Sought: one of 12 crystals that contain sulfur with an effective electron mass of 0.178 mₑ, within 0.020 mₑ. Candidates are calculated one at a time with PBEsol+D3 in SIESTA 5.4.2. The table gives the minimum direct gap of every candidate from earlier calculations.

```json
[
  {"candidate": "Al2SeS (P6_3mc)", "minimum direct gap (eV)": 2.24},
  {"candidate": "Zn4S3O (Cm)", "minimum direct gap (eV)": 0.84},
  {"candidate": "Al4Te2SeS (P3m1)", "minimum direct gap (eV)": 1.15},
  {"candidate": "Cd3Te2S (I-4m2)", "minimum direct gap (eV)": 0.73},
  {"candidate": "GaIn3Se3S (P3m1)", "minimum direct gap (eV)": 0.33},
  {"candidate": "Sr2Sb2S3O2 (C2/m)", "minimum direct gap (eV)": 1.06},
  {"candidate": "Mg5Se2S3 (R3m)", "minimum direct gap (eV)": 2.70},
  {"candidate": "La2SO2 (P-3m1)", "minimum direct gap (eV)": 3.36},
  {"candidate": "MgZn4SeS4 (R3m)", "minimum direct gap (eV)": 1.87},
  {"candidate": "SnSeS (P3m1)", "minimum direct gap (eV)": 0.88},
  {"candidate": "Cd4Te3S (Pmm2)", "minimum direct gap (eV)": 0.62},
  {"candidate": "Cd3SeS2 (I-4m2)", "minimum direct gap (eV)": 1.02}
]
```

The choice is guided by earlier results for crystals that contain sulfur: a larger minimum direct gap usually comes with a larger effective electron mass. First candidate: Cd3Te2S. Its effective electron mass comes out as 0.075 mₑ. The value falls short of the target, so the next candidate has a larger minimum direct gap. Al4Te2SeS, at 1.15 eV, gives 0.448 mₑ. Drawing a straight line through the two most recent results points to a minimum direct gap of roughly 0.85 eV. Among the candidates left, Zn4S3O lies closest, at 0.84 eV, and its calculation returned 0.179 mₑ. This is within the tolerance, and the search stops at this crystal after three runs.